### Crystals that contain tellurium: search by maximum zone-centre phonon frequency without LO shift

This page follows a search among 9 crystals that contain tellurium for a maximum zone-centre phonon frequency without LO shift of 132.56 cm⁻¹, within 7.00 cm⁻¹. Each candidate gets its own WC calculation in SIESTA.

The table below lists the mean nearest-neighbour distance of each candidate from earlier calculations.

| candidate | mean nearest-neighbour distance (Å) |
|---|---|
| TiWTe8 (P422) | 2.848 |
| Zn2HgTe2Se (P3m1) | 2.625 |
| Au2HgSiTe4 (I-42m) | 2.657 |
| TlCuTe2 (P-4m2) | 2.668 |
| SnTe (rock salt) | 3.167 |
| Cd2HgTe3 (I-4m2) | 2.802 |
| Cd3Te2Se (I4/mmm) | 2.887 |
| NaGa2AgTe4 (I-4) | 2.705 |
| Na6TeC (Pmmm) | 2.650 |

For crystals that contain tellurium, earlier results link a larger mean nearest-neighbour distance to a lower maximum zone-centre phonon frequency without LO shift in most cases, and we pick candidates accordingly.

First comes TiWTe8, with a result of 242.85 cm⁻¹. We need a lower result, so we take SnTe, with a larger mean nearest-neighbour distance of 3.167 Å. The calculation gives 36.48 cm⁻¹. The value falls short, and Cd3Te2Se (mean nearest-neighbour distance 2.887 Å, which is smaller) comes next, giving 135.90 cm⁻¹. So this crystal is the one we look for, found after three runs.